# Target density for GaB2PN2 (I-4m2) and the biaxial strain in the (001) plane that yields it

Question: at which biaxial strain in the (001) plane does the density of GaB2PN2 (I-4m2) reach 4.371 g/cm³, within 0.010 g/cm³? Calculations with PBEsol+D3 in GPAW 26.7.0 answer it. Runs are available only at -1.2, 0, +1.2 and +2.4 %.

At +1.2 %, the first run gives 4.270 g/cm³. The value so far is too low. Since stretching a crystal usually lowers its density, the next setting is -1.2 %. It gives 4.408 g/cm³. A straight line through the two latest runs meets the target at about -0.6 %. At 0 %, the nearest setting, the run gives 4.337 g/cm³. No available setting hits 4.371 g/cm³. Between -1.2 % and 0 % the result crosses the target, but both ends fall outside the tolerance. Nearest: 0 %, 4.337 g/cm³. Straight-line estimate: about -0.6 %.